The aim is to find, among 10 crystals of space group Cm, a crystal with a Debye temperature of 158 K within 10 K. Candidates are calculated one after another with PBEsol in the unnamed code. The candidates and their known values of the mean atomic mass are given below.

```
candidate     mean atomic mass (u)
NbGa2SbO8                    40.18
ZnHg3Te2SeS                 129.17
NbAl2SbO8                    33.05
AlGa3GeSb2Te                 84.99
W2P3N                        79.10
Cu4SiGeTe6                   93.37
CdAg2SnTe3S                 107.71
MgZn4S2O3                    39.79
ScInO3                       41.55
In4I2BrCl                   103.55
```

The choice here is guided by earlier results for crystals of space group Cm: a higher mean atomic mass mostly comes with a lower Debye temperature.

1. Calculating ScInO3 first gives a Debye temperature of 403 K.
2. This is too high, so a crystal with a higher mean atomic mass is tried next: Cu4SiGeTe6, whose mean atomic mass is 93.37 u. It gives 227 K.
3. A linear estimate from the last two results places the target near a mean atomic mass of 113.69 u. The closest remaining candidate is CdAg2SnTe3S (107.71 u), which yields 164 K.

That matches the target of 158 K, so this is the crystal that was sought.